To find the biaxial strain in its plane that gives PbO (single layer) a band gap of 2.317 eV within 0.030 eV, I ran PBEsol+SOC calculations in FLEUR MaX-R8.1. The geometries come from a prior relaxation with PBE. We can only run the calculations at -2, -1, 0, +1 and +2 %.

The first run, at 0 %, gives 2.453 eV. This is above the target, and the direction is not yet known. A second run at -2 % gives 2.745 eV.

A linear estimate through the last two runs gives about +0.9 %. +1 % is the nearest setting there, with 2.333 eV. That is close enough to 2.317 eV, so no further runs are needed.